There are 10 crystals of space group Pm to choose from. We want one with a band gap of 2.237 eV, give or take 0.100 eV. We calculate one candidate at a time with PBE in Quantum ESPRESSO. Below is the known mean atomic mass for each candidate.

| candidate | mean atomic mass (u) |
|---|---|
| Al8GaInP10 | 36 |
| Hf3Si3N8 | 52 |
| TiTaVWC2 | 81 |
| Nb3VB4 | 47 |
| ScNbNi2 | 64 |
| Pt4SiGe3 | 128 |
| Li4Ta3NbGe4O20 | 40 |
| AlGa5As5P | 65 |
| Al3GaAs2P2 | 45 |
| BaTiO3 | 47 |

For crystals of space group Pm, earlier results show that the mean atomic mass and the band gap mostly move in opposite ways. So a higher mean atomic mass points to a smaller band gap. I chose candidates with this in mind.

First we calculate Nb3VB4. It gives 0.000 eV. That value is too low. We move to a lower mean atomic mass and take Li4Ta3NbGe4O20, whose mean atomic mass is 40 u. The result is 3.581 eV. We draw a straight line through the last two results. It meets the target at a mean atomic mass of about 43 u. The nearest remaining crystal is Al3GaAs2P2 (45 u). Its result is 1.497 eV. At this point no candidate is left to try in the expected range. The search rule and the earlier results put the mean atomic mass of the wanted crystal between 40 u and 45 u. The closest we found was Al3GaAs2P2, at 1.497 eV. The search ends without a crystal that fits.